## Choosing the pressure for LiTaO3 (R3c) to reach a set band gap

The target is a band gap of 4.68 eV for LiTaO3 (R3c), to within 0.02 eV. Runs with r2SCAN in the unnamed code at different values of the pressure are used to locate it. Only the settings 0, 0.9, 4.5, 15 and 22.5 GPa were available for the runs.

We begin at 4.5 GPa, which yields 4.47 eV. Because the value lies below the target and the direction is not yet known, we add a run at 22.5 GPa. It yields 4.74 eV.

Based on a linear estimate through the last two runs, the target should lie at about 18.50 GPa. At 15 GPa, the nearest available setting, the result is 4.68 eV. This lies within the tolerance, which completes the search.